The question here is which of 10 crystals that contain tellurium has a longitudinal speed of sound of 3.49 km/s, to within 0.05 km/s. I calculated the longitudinal speed of sound of the candidates one after another with PET-OMAD-S, using UPET 0.3.1. The candidates and their known mean atomic masses are shown in the table below.

```
candidate     structure  mean atomic mass (u)
AlAuTe2            R-3m                119.79
In3CuSb2Te2       P-4m2                113.34
La4PTe3           Pm-3m                121.18
ZnCdHg10Te12         P1                154.79
Cd5Te4Se         I4/mmm                115.14
TlBiTe2            R-3m                167.14
ZnInAsTe            R3m                 95.68
Mg6HgTe7            R3m                 88.54
Sr2TeS           P4/mmm                 83.72
MoTeS             F-43m                 85.20
```

For crystals that contain tellurium, previous results indicate that the longitudinal speed of sound is mostly lower when the mean atomic mass is higher. This guided my selection.

I began with La4PTe3 and found a longitudinal speed of sound of 3.36 km/s.

With the result too low, I selected Cd5Te4Se, which has a lower mean atomic mass of 115.14 u. It yielded 3.40 km/s.

A straight line through the last two results puts the target at a mean atomic mass of about 101.55 u. Of the remaining candidates, ZnInAsTe comes closest, at 95.68 u, and it gave 3.80 km/s.

A linear estimate from the last two results places the target near a mean atomic mass of 110.76 u. The nearest remaining candidate is In3CuSb2Te2, with 113.34 u, which gave 3.47 km/s.

This crystal is therefore the one I was looking for.